Finding the pressure that gives NaI (rock salt) the band gap we want

We want the pressure at which the band gap of NaI (rock salt) reaches 3.563 eV, within 0.010 eV, and we find it with PBE+D3(BJ) calculations in CP2K. The runs are limited to 0, 0.5, 1 and 1.5 GPa, and nothing in between.

Running first at 0.5 GPa, we get 3.639 eV. We're above the target, but with a single run we can't tell which direction helps. So we run at 1.5 GPa and get 3.773 eV. The linear estimate from the last two runs puts the target at about -0.07 GPa. So we go to 0 GPa, the nearest setting we have, which gives 3.564 eV. This one lands close enough to 3.563 eV, inside the tolerance, and the search ends.